Crystals of space group I4/mmm: selection by Fermi velocity

One of 8 crystals of space group I4/mmm is to be found whose Fermi velocity is 6.62 ×10⁵ m/s, to within 0.20 ×10⁵ m/s. LDA calculations in Quantum ESPRESSO treat one candidate at a time. The crystal structures were relaxed beforehand with r2SCAN.

For all candidates, the mean atomic mass is already available:

\begin{tabular}{lr}
\hline
candidate & mean atomic mass (u) \\
\hline
CoGe2 & 68.06 \\
TaNi3 & 89.26 \\
In2Pd & 112.02 \\
VNi3 & 56.76 \\
NbNi3 & 67.25 \\
Cr2Ga & 57.91 \\
NbGe2 & 79.39 \\
Cr2In & 72.94 \\
\hline
\end{tabular}

The choice uses a trend from earlier results for crystals of space group I4/mmm: where the mean atomic mass is higher, the Fermi velocity is mostly higher. Starting with In2Pd, the calculation gives 11.21 ×10⁵ m/s. Too high, so next a crystal with a lower mean atomic mass: NbGe2, at 79.39 u. It gives 6.75 ×10⁵ m/s. With this result the target 6.62 ×10⁵ m/s is met, and this crystal is the answer.